# Pt2Ge (P-62m): volume per atom controlled by share of Ge replaced by Si

Question: at which share of Ge replaced by Si does the volume per atom of Pt2Ge (P-62m) reach 15.2 Å³, within 0.1 Å³? Calculations with PBE in VASP 6.6.1 answer it. The accessible settings are limited to 0, 33.3, 66.7 and 100 %.

The search starts at 33.3 %, which gives 15.6 Å³. Too high. With one run the direction is unknown, so a second run is made at 0 %. It gives 15.8 Å³. Drawing a straight line through the last two results puts the target near 100 %. The run at 100 %, the nearest setting, gives 14.9 Å³. By a straight line through the last two points, the target lies at about 67 %. 66.7 % is nearest and gives 15.2 Å³. This matches the target of 15.2 Å³ within the tolerance, so the search ends after four runs.